**Ge3C (P-4m2): setting the mean nearest-neighbour distance by shear strain between [100] and [001]**

Goal: find the shear strain between [100] and [001] at which the mean nearest-neighbour distance of Ge3C (P-4m2) reaches 2.1850 Å, within 0.0008 Å. Calculations with PBE in CP2K 2026.2 are used to answer this. Of all possible settings, only 0, +1.2, +2.4 and +3.6 % can be used in a run.

Starting point 0 % yields 2.2019 Å. With the starting run at the edge of the range and its value too high, all remaining candidates lie on one side. Result for +2.4 %: 2.1906 Å. A straight line through the last two runs reaches the target near +3.6 %. The nearest available setting is +3.6 %, which gives 2.1852 Å. That is within tolerance, so the search stops here.